Finding the thickness of a film with (001) faces that gives BaMoS4 (I4_1/a) the wanted ionisation energy

The target is an ionisation energy of 6.361 eV for BaMoS4 (I4_1/a), within 0.003 eV. I varied the thickness of a film with (001) faces and calculated each setting with HSE06@PBE in GPAW 26.7.0. The structures were not relaxed with the method used here. That step was done with r2SCAN. At the moment the only settings I can compute are 4.1, 8.1, 12.2 and 16.2 Å.

The first run, at 8.1 Å, gives 6.370 eV. That lies above the target. A second run at 16.2 Å was needed to find the direction. It gives 6.329 eV. Since the target falls between 8.1 Å and 16.2 Å, I tried 12.2 Å. That gives 6.362 eV. This one is within the tolerance. The search is finished.

I have put every run in the table below, in order.

```
thickness (Å)  ionisation energy (eV)
8.1                             6.370
16.2                            6.329
12.2                            6.362
```